The question for Ca3WO6 (R-3) is this: at which pressure does its mean nearest-neighbour distance come to 2.038 Å, within 0.003 Å? Calculations with PBEsol in VASP will tell us. In answering this, we are restricted to the settings at which a run can be made, namely 0, 4, 8 and 16 GPa.

Starting at 16 GPa, we obtain 1.989 Å. To correct a value that is too low, we use the fact that pressure usually brings the atoms closer together. It points to 8 GPa as the next setting, for which we find 2.012 Å. If we draw a straight line through the last two results, it meets the target at roughly −1.0 GPa. We therefore run at 0 GPa, the closest setting available, and obtain 2.040 Å. Since this is within the tolerance of the target, the search ends at this point.